Using PBE0 in the unnamed plane-wave code, I calculated the band gap for one candidate at a time, to find which of 13 crystals that contain tellurium reaches 2.10 eV within 0.10 eV.

The table below lists the mean atomic mass of each candidate, which was known beforehand:

| candidate | mean atomic mass (u) |
|---|---|
| BiTeBr (P3m1) | 138.8 |
| K2Te (antifluorite) | 68.6 |
| GaGeTe (R-3m) | 90.0 |
| Cd2TeSe (P-4m2) | 107.8 |
| Li2Te (antifluorite) | 47.2 |
| MgTe (wurtzite) | 76.0 |
| Na2Te (antifluorite) | 57.9 |
| MgTe (zinc blende) | 76.0 |
| CdTe (zinc blende) | 120.0 |
| SrTe (rock salt) | 107.6 |
| BaTe (rock salt) | 132.5 |
| NbTe (WC type) | 110.3 |
| LiInTe2 (chalcopyrite) | 94.2 |

Among crystals that contain tellurium, a higher mean atomic mass has mostly gone together with a smaller band gap in earlier results, and this guided the search. I began with MgTe (wurtzite), whose band gap came out as 3.95 eV. This value is too high. A higher mean atomic mass was called for, so I chose CdTe, at 120.0 u, which gave 2.16 eV. This is the crystal I was looking for, so the search ends here.